### Volume per atom of Ga2TeSe (P-6m2) as a function of pressure

At what pressure does Ga2TeSe (P-6m2) have a volume per atom of 25.96 Å³, within 0.10 Å³? Calculations with PBE+D3(BJ) in VASP 6.6.1 answer this. Of all possible settings, only 0, 1, 2, 3 and 4 GPa are covered by calculations.

The first run, at 0 GPa, gives 27.19 Å³. Given that pressure lowers the volume per atom, and that the present result is too high, the search continues with 1 GPa. The value there is 26.32 Å³. The last step went the right way but not far enough, so the next run goes further, to 2 GPa. It gives 25.65 Å³. The target of 25.96 Å³ lies between the results for the neighbouring settings 1 GPa and 2 GPa, but neither result is within the tolerance. The closest is 2 GPa, with 25.65 Å³. A straight line between the two results reaches the target at about 1.5 GPa.